**Tuning the minimum optical phonon frequency of PdS (NiAs type) through the biaxial strain in the (0001) plane**

To see where the minimum optical phonon frequency of PdS (NiAs type) comes to 91.3 cm⁻¹ within 1.0 cm⁻¹, I varied the biaxial strain in the (0001) plane and calculated each case with r2SCAN in VASP. Runs are possible only at -2, -1, 0, +1 and +2 %.

My first run, at +2 %, gave 71.9 cm⁻¹. The value from my first run was too low, and that run had used the last setting available in that direction. That left one side only, so I tried 0 % and got 86.0 cm⁻¹. Following a straight line through the last two results, I expected the target near -0.8 %. So I tried -1 %, the nearest setting, and got 91.8 cm⁻¹. Close enough to the target, so I stopped here.

For reference, this table lists every run from above in the order it was made.

```json
[
  {"strain (%)": 2, "min. optical phonon at Γ (cm⁻¹)": 71.9},
  {"strain (%)": 0, "min. optical phonon at Γ (cm⁻¹)": 86.0},
  {"strain (%)": -1, "min. optical phonon at Γ (cm⁻¹)": 91.8}
]
```